**Matching a required electron affinity within sheets that contain chlorine**

This entry records a search among 9 sheets that contain chlorine for one with an electron affinity of 3.682 eV, within 0.100 eV. Candidates are calculated one after another with r2SCAN+D3(BJ), using GPAW 26.7.0. The geometries come from an earlier relaxation with PBE+D3(BJ).

The band gap of each candidate, known from earlier calculations, is listed below.

```
candidate	form	band gap (eV)
Al2PCl	2 layers	0.949
ZnCl2	2 layers	4.692
CdCl2	4 layers	4.208
CaCl2	single layer	6.393
CuCl2	3 layers	0.711
CaCdCl4	2 layers	4.613
MgZnCl4	2 layers	5.190
Mg2ZnCl6	single layer	5.804
ZnCdCl4	3 layers	4.494
```

For sheets that contain chlorine, previous results suggest that the electron affinity is mostly smaller when the band gap is larger, and the candidates are chosen with this in mind.

The first calculation, for CaCl2, gives an electron affinity of 2.225 eV. This is too low, so a crystal with a smaller band gap is tried next: CdCl2, whose band gap is 4.208 eV. It gives 4.130 eV. Drawing a straight line through the two latest results gives a band gap of about 4.722 eV. ZnCl2, with 4.692 eV, is the nearest of those remaining and gives 3.355 eV. On a linear estimate, the target corresponds to a band gap near 4.488 eV. Among the remaining crystals ZnCdCl4 is closest, at 4.494 eV, and its result is 3.688 eV. ZnCdCl4 meets the target with 3.688 eV, after four runs.